Which of 8 crystals of space group Pnma has a formation energy of −2.053 eV/atom, within 0.070 eV/atom? The formation energy is calculated with PBE+U in VASP 6.6.1, one candidate at a time. Earlier calculations give the volume per atom of each candidate:

```
candidate   volume per atom (Å³)
Nd2EuFeGe2                 25.93
Na2VO3                     12.85
EuNi4Si2                   14.17
MnZnGeO4                   12.24
EuY2Ni                     28.27
Ba2EuInP3                  30.69
LiEuAs                     22.89
GdInCu5                    16.02
```

Guide: for crystals of space group Pnma, earlier results show a higher formation energy mostly where the volume per atom is larger.

For LiEuAs, tried first, the formation energy comes out at −1.036 eV/atom. Too high. Next is EuNi4Si2, whose volume per atom is smaller (14.17 Å³). Result: −0.415 eV/atom. EuNi4Si2 contradicts the rule of thumb, moving away from the target. The volume per atom is not all that counts, and the search goes on. To come down, the search turns to a smaller volume per atom: MnZnGeO4 (volume per atom 12.24 Å³) yields −2.007 eV/atom. This matches −2.053 eV/atom within the tolerance, so this crystal is the one looked for.